For CuCl (wurtzite), an in-plane stress of -1.78 GPa is wanted, within 0.20 GPa. The biaxial strain in the (0001) plane that gives it is found from LDA calculations in SIESTA. No settings other than -3, -1.5, +1.5 and +3 % can be used for the runs.

A first run at +3 % gives 2.32 GPa.

+1.5 % is chosen next. The reason is that the current value is too high and more stretching needs more tensile stress. The run at +1.5 % gives 1.10 GPa.

From a linear estimate, the target is expected near -2.0 %. So -1.5 % is used, as the closest setting. The result is -0.96 GPa.

A straight line through the last two runs reaches the target at about -2.7 %. The nearest available setting is -3 %. It gives -1.82 GPa.

The tolerance is met, so no further runs are needed.